# Finding the pressure that gives WMoO6 (P4/mmm) the wanted mean nearest-neighbour distance

We look for the pressure that gives WMoO6 (P4/mmm) a mean nearest-neighbour distance of 1.888 Å, within 0.001 Å, using r2SCAN calculations in the unnamed code. Runs can only be set up at the following settings: 0, 3, 6 and 12 GPa.

We start at 0 GPa and obtain 1.896 Å. So far the result is too high, and it is known that pressure usually brings the atoms closer together. The search therefore continues with 6 GPa and obtains 1.881 Å. From a linear estimate based on the last two runs, the target lies near 3.2 GPa. The closest setting we can use is 3 GPa, giving 1.888 Å. The target of 1.888 Å is now met within the tolerance, and the search is complete.